Volume per atom of Al2AsP (P-4m2) as a function of strain along [110] under uniaxial stress

For Al2AsP (P-4m2), the strain along [110] under uniaxial stress is varied until the volume per atom is within 0.020 Å³ of 22.232 Å³. All runs use PBE in CP2K. Runs exist for -1, 0, +1 and +2 % only. Other settings are not covered.

Run 1: 0 %, result 22.200 Å³. +1 % is chosen next. The value so far is too low, and stretching a crystal usually gives it more volume. The run with +1 % gives 22.282 Å³. Between 0 % and +1 %, which are neighbours in the set of settings, the result crosses 22.232 Å³ without coming within the tolerance. Closest: 0 %, 22.200 Å³. Estimated position of 22.232 Å³ by linear interpolation: about +0.4 %.